Among 10 crystals that contain copper, one with a density of states near the Fermi level of 0.354 states/eV per atom, within 0.030 states/eV per atom, is sought. Calculations with PBEsol in the unnamed plane-wave code are run one candidate at a time.

For each candidate, earlier calculations provide the volume per atom. These values are given in the table.

\begin{tabular}{lrr}
\hline
candidate & structure & volume per atom (Å³) \\
\hline
MgNiCu & P3m1 & 13.0 \\
NbCu2Ir & P4/mmm & 13.7 \\
SrCuAuGe2 & I-4m2 & 19.5 \\
Sr2NiCuSb2 & P-6m2 & 24.9 \\
In2CuAg & P3m1 & 19.2 \\
Nb3Co2Cu & P4/mmm & 13.9 \\
TiTlCuN2 & P-4m2 & 16.1 \\
InCuAu2 & I4/mmm & 16.6 \\
Cu2Rh & Immm & 12.2 \\
ThCu2Ge2 & I4/mmm & 17.1 \\
\hline
\end{tabular}

For crystals that contain copper, earlier results link the volume per atom and the density of states near the Fermi level. A larger volume per atom mostly means a lower density of states near the Fermi level. The choice of candidates follows this rule. NbCu2Ir is the first candidate. It gives 0.954 states/eV per atom. Too high. A crystal with a larger volume per atom is next. SrCuAuGe2 has 19.5 Å³ and gives 0.314 states/eV per atom. By a linear estimate, the target needs a volume per atom of about 19.1 Å³. Among the remaining crystals, In2CuAg is closest at 19.2 Å³. Its result is 0.348 states/eV per atom. The value fits the target within the tolerance. The search ends after three runs.